Among 11 crystals that contain scandium, a crystal with a formation energy of -2.9431 eV/atom ± 0.0900 eV/atom is sought. Candidates are calculated one by one with PBEsol in CP2K. The volume per atom of each candidate, known from earlier calculations, is listed below.

```
candidate      structure  volume per atom (Å³)
ScAg           CsCl type                  19.4
YSc4N5              C2/m                  11.9
ScAlGa2In4O12         P1                  12.3
Sc2GaN3             C2/m                  10.7
LuScV2O8           I-4m2                  12.2
YSc2InN4            P2/m                  12.4
ScInCu2O4           P312                  13.4
ScInGeO             R-3m                  18.6
CsScTeSe            Pmm2                  42.8
Sc2TaNbO8             P2                  11.5
Sc2Pd2Pb          P4/mbm                  19.3
```

Earlier results for crystals that contain scandium show that those with a larger volume per atom mostly have a higher formation energy. This guides the choice of candidates.

Run 1: ScAlGa2In4O12, formation energy -2.0001 eV/atom. The value is above the target. The next candidate, Sc2TaNbO8, has a smaller volume per atom (11.5 Å³) and gives -3.2532 eV/atom. Below target, so the next choice is LuScV2O8, with a larger volume per atom of 12.2 Å³. It yields -2.9932 eV/atom. This meets the target within the tolerance, and the search among the crystals ends here.